Goal: among 11 crystals that contain silicon, find one whose band gap is 3.300 eV within 0.100 eV. Calculations use r2SCAN in GPAW 26.7.0, one crystal at a time. Earlier calculations provide the following values of formation energy for the candidates.

```
candidate	formation energy (eV/atom)
CoPdSi2 (Pmc2_1)	-0.46
W3MoSi7Ge (Cm)	-0.28
MnSiO3 (R-3)	-2.43
Cs2SiCl3F3 (Fmm2)	-2.58
SiGe3O8 (P2)	-2.01
HfSiSe4 (I4_1/amd)	-0.84
Si4Ge3C (P-43m)	0.22
LiAlSi (half-Heusler)	-0.25
ZrHfTaSi (Pm)	-0.26
Si7GeC8 (P3m1)	-0.23
CoSi (rock salt)	0.32
```

Among crystals that contain silicon, formation energy and band gap mostly move in opposite directions: a higher formation energy tends to mean a smaller band gap. This guides our choice.

We start with Si4Ge3C, which gives 0.000 eV.

This is too low, so we pick a crystal with a lower formation energy: SiGe3O8, at -2.01 eV/atom. It gives 3.343 eV.

That matches 3.300 eV. The search ends after two runs.